Selecting among arsenic-doped crystals that contain phosphorus by gap between filled and empty levels

To find which of 11 arsenic-doped crystals that contain phosphorus has a gap between filled and empty levels of 0.545 eV within 0.070 eV, candidates are calculated singly with PBE in VASP 6.6.1. The table lists the distance to the site's neighbours of each candidate from earlier calculations.

```
candidate  crystal structure                                                               defect  mean distance to neighbours (Å)
NbP                   I4_1md    As-doped, −2% biaxial strain in the (001) plane, cell of 36 atoms                           2.5677
In4SbP3                P-43m                                           As-doped, cell of 32 atoms                           2.6915
BP                     I-4m2  As-doped, +1.6% biaxial strain in the (001) plane, cell of 32 atoms                           2.0676
InP              zinc blende                                           As-doped, cell of 32 atoms                           2.6508
CdSnSbP                  R3m                                           As-doped, cell of 28 atoms                           2.6643
GaPO4                    I-4                                           As-doped, cell of 30 atoms                           1.7153
TlSbPF                   R3m                                           As-doped, cell of 28 atoms                           2.4267
LiPSe2                    Cc  As-doped, +2.4% biaxial strain in the (100) plane, cell of 32 atoms                           2.3491
AlGaIn4P6                 Pm                                           As-doped, cell of 24 atoms                           2.5760
SiP                        –                                    As-doped, sheet, cell of 36 atoms                           2.3912
SnP2O7                   P-1                                           As-doped, cell of 40 atoms                           2.2802
```

For arsenic-doped crystals that contain phosphorus, earlier results link the distance to the site's neighbours to the gap between filled and empty levels: where the distance to the site's neighbours is larger, the gap between filled and empty levels is mostly smaller. The choice of candidates follows this. A first calculation for As-doped SiP yields 1.851 eV. This is too high, so a crystal with a larger distance to the site's neighbours is next: As-doped CdSnSbP, at 2.6643 Å. It gives 0.000 eV. By a straight line through the two latest results, the target lies near a distance to the site's neighbours of 2.5839 Å. The nearest remaining candidate is As-doped AlGaIn4P6, with 2.5760 Å, which gives 0.752 eV. Too high, so the search moves to a larger distance to the site's neighbours. As-doped InP, with 2.6508 Å, gives 0.374 eV. Closest result: As-doped InP, with 0.374 eV. According to the results and the search rule, the wanted distance to the site's neighbours lies between 2.5760 Å and 2.6508 Å. None of the untried candidates has a value there.